The search determines the share of Se replaced by S at which the mean nearest-neighbour distance of AlGaIn2Se6 (R3) reaches 2.4732 Å to within 0.0020 Å, using PBE calculations in the unnamed plane-wave code. The computed data cover only the settings 0, 33.3, 50, 83.3 and 100 %.

At 100 % the result is 2.4617 Å. Since the result at the extreme setting was already too low, the search continues on the one remaining side with 83.3 %, which gives 2.4686 Å.

Continuing in the same direction to 50 % gives 2.4803 Å. The target of 2.4732 Å lies between the results for the adjacent settings 50 % and 83.3 %, neither of which is within the tolerance. The search therefore ends without a match. The nearest result, 2.4686 Å, belongs to 83.3 %, and linear interpolation places the target at about 70 %.